Selecting one of the crystals that contain silicon by its minimum direct gap

We looked for a crystal with a minimum direct gap of 2.659 eV, within 0.200 eV, among 12 crystals that contain silicon. Each candidate was calculated in turn with revPBE in GPAW. The crystal structures had been relaxed beforehand with PBEsol. Already known for all candidates was the mean atomic mass, as shown in the following table.

```
candidate         mean atomic mass (u)
SiGeO4 (P321)                    27.45
SiP2O7 (P6_3/m)                  20.20
Si2GeO6 (C222)                   24.98
Zr3Si3N8 (C2)                    33.57
Si5CN8 (I-4)                     18.89
Si4GeSn (Imm2)                   50.61
Si4GeSnN8 (Pm)                   29.70
ZrHfSiGeO8 (I-4)                 41.54
Ru4Si3Ge (R3)                    70.15
HfSi4GeN8 (Pm)                   33.97
SiPbC2 (P3m1)                    64.83
Zr3SiO8 (P2/m)                   35.81
```

Previous results had indicated that, among crystals that contain silicon, a higher mean atomic mass usually meant a smaller minimum direct gap, and candidates were chosen with this in view.

A first calculation, for SiP2O7, gave a minimum direct gap of 6.198 eV.

Since the result was too high, the search moved to Si4GeSn, a crystal with a higher mean atomic mass of 50.61 u. Its value was 0.341 eV.

A straight line through the two most recent results met the target at a mean atomic mass of about 38.57 u. Since Zr3SiO8 came nearest with 35.81 u, it was taken next and gave 2.733 eV.

This crystal matched the target, and the search was complete after three runs.